Setting pressure to reach a given minimum direct gap in Ba2TaBiS6 (Fm-3m)

At which pressure does Ba2TaBiS6 (Fm-3m) have a minimum direct gap of 0.992 eV, within 0.006 eV? To be answered by PBE calculations in GPAW. Structures relaxed beforehand with PBEsol. Runs are available only at 0, 2, 4 and 8 GPa.

Start at 0 GPa. Result: 1.121 eV. Result of the first run is above the target. That run already sat at the limit of the range, so the search can only move one way. 2 GPa gives 1.106 eV. Still short of the target. Further on at 4 GPa gives 1.090 eV. The last step helped but did not reach the target, so 8 GPa is next. It gives 0.993 eV. This is within the tolerance around the target of 0.992 eV, so the search ends here after four runs.